This search looks for the pressure that brings the lattice parameter c of AlGa6Sb7 (Imm2) to 6.0325 Å within 0.0090 Å, using VASP with r2SCAN. Calculations are possible at 0, 1.5, 3 and 6 GPa, and at no other settings.

The first run, at 0 GPa, gives 6.1339 Å. So far the value is too high, and pressure usually shortens the lattice parameters. That points to 1.5 GPa as the next setting, and it gives 6.0804 Å. Going by a straight line through the two latest results, the target should be at roughly 2.8 GPa. So we take 3 GPa, the nearest available, and obtain 6.0325 Å. The result falls within the tolerance, which completes the search.